The task is to find the biaxial strain in the (010) plane at which Al4Sb3As (Cm) has a strain normal to the plane of 0.557 %, within 0.090 %. Calculations with PET-OMat-S in UPET provide the answer. You can run the calculation only at -1.5, -0.75, +0.75 and +1.5 %.

The first run, at +0.75 %, gives -0.415 %. The current value is too low. From physics we know that a crystal that is stretched in a plane usually gets thinner across it, so -0.75 % is the sensible next choice. It yields 0.498 %. The value is within the tolerance, and the search ends after two runs.